Target: a band gap of 0.307 eV for Y2GaInS6 (P-6m2), within 0.005 eV. Variable: pressure. Method: LDA in CP2K 2026.2. The available settings are limited to 0, 1.5, 3, 4.5 and 6 GPa.

The first run, at 1.5 GPa, gives 0.229 eV. The value is too low, and one run does not show the direction. A second run at 0 GPa gives 0.189 eV. From a straight line through the two latest results, the target is expected near 4.4 GPa. At 4.5 GPa, the nearest setting available, the result is 0.295 eV. Right direction, too short a step. The next run, at 6 GPa, gives 0.322 eV. Settings 4.5 GPa and 6 GPa are neighbours, and the target 0.307 eV falls between their results. Both lie outside the tolerance, so no setting is accepted. 4.5 GPa comes closest, with 0.295 eV. By linear interpolation the target corresponds to roughly 5.2 GPa.

The following table lists each of the runs above in the order in which they were carried out.

| pressure (GPa) | band gap (eV) |
|---|---|
| 1.5 | 0.229 |
| 0 | 0.189 |
| 4.5 | 0.295 |
| 6 | 0.322 |